Which of the crystals of space group R-3m has the maximum zone-centre phonon frequency without LO shift we want?

Here we have 8 crystals of space group R-3m, and we look for one with a maximum zone-centre phonon frequency without LO shift of 646.69 cm⁻¹, within 20.00 cm⁻¹. The maximum zone-centre phonon frequency without LO shift is calculated for one candidate at a time with PBEsol in VASP. Each candidate's volume per atom is known from earlier calculations, as shown in this table:

```
candidate,volume per atom (Å³)
SiC,10.93
AuPd,15.73
InTlS2,23.43
Tl2BrCl,33.42
AlPt,14.67
Ni2SeS,13.58
CdPbSe2,25.25
Pb2TeS,29.32
```

Earlier results tell us something useful about crystals of space group R-3m: when the volume per atom is larger, the maximum zone-centre phonon frequency without LO shift is mostly lower. This guides which candidate we pick.

For CdPbSe2, the first one we try, the maximum zone-centre phonon frequency without LO shift is 152.23 cm⁻¹.

We are below the target, which points to a smaller volume per atom. The next candidate is SiC, with a volume per atom of 10.93 Å³, and it gives 903.55 cm⁻¹.

With a straight line through the last two results, the target should be at a volume per atom of about 15.83 Å³. Nearest to that among the rest is AuPd, at 15.73 Å³, which gives 199.64 cm⁻¹.

A linear estimate based on the last two results points to a volume per atom of about 12.68 Å³. We pick Ni2SeS, whose volume per atom of 13.58 Å³ is nearest among the remaining crystals, and get 273.19 cm⁻¹.

This search ends without finding the crystal we wanted. According to the results so far and the rule we used to choose candidates, its volume per atom should lie between 10.93 Å³ and 13.58 Å³. None of the untried candidates has a volume per atom in that range. Over all four runs, the closest result was the one for SiC, at 903.55 cm⁻¹.